Which biaxial strain in the (001) plane gives SrTiO3 (cubic perovskite) an electronic permittivity of 6.24, within 0.01, is the question here, and calculations with PBE in Quantum ESPRESSO 7.5 settle it. We restrict the runs to -1, 0, +1 and +2 %, and no intermediate settings are computed.

The first run, at -1 %, gives 6.20. With the first run at the edge of the range and its value too low, every remaining candidate lies on one side. The search turns to +1 % and obtains 6.26. Drawing a straight line through the two latest results puts the target near +0.3 %. At 0 %, the closest setting on offer, the result is 6.23. The value now falls within the tolerance, which ends the search after three runs.